The aim here is to find the biaxial strain in the (001) plane at which the birefringence of AlAg2BS4 (I-4) reaches -0.118, within 0.003. Calculations with PBEsol in the unnamed code provide the answer. Runs are available at -1.5, -0.75, 0, +0.75 and +1.5 % and at no other settings.

At 0 %, the opening run comes out at -0.102. Too high, then. With just one result there is no telling which way to turn, so the search tries -0.75 % next and obtains -0.088.

Fitting a straight line to the last two points puts the target near +0.86 %. At +0.75 %, the nearest setting available, the result is -0.116. This result is close enough to the target of -0.118, and the search stops.